Our target is a density of 9.88 g/cm³ for PdPtSi2 (Pmc2_1), with a tolerance of 0.02 g/cm³. The setting we vary is the biaxial strain in the (010) plane, and each run uses PBEsol in Quantum ESPRESSO. The workflow can run calculations only at 0, +1.2, +2.4 and +3.6 %.

The first run, at +1.2 %, gives 9.99 g/cm³. The next run uses +2.4 %. It was chosen because the value so far is too high and because stretching a crystal usually lowers its density. The result is 9.87 g/cm³. That is close enough to 9.88 g/cm³ to fall within the tolerance, and the search stops after two runs. From interpolation between the runs, the setting for exactly 9.88 g/cm³ is about +2.30 %.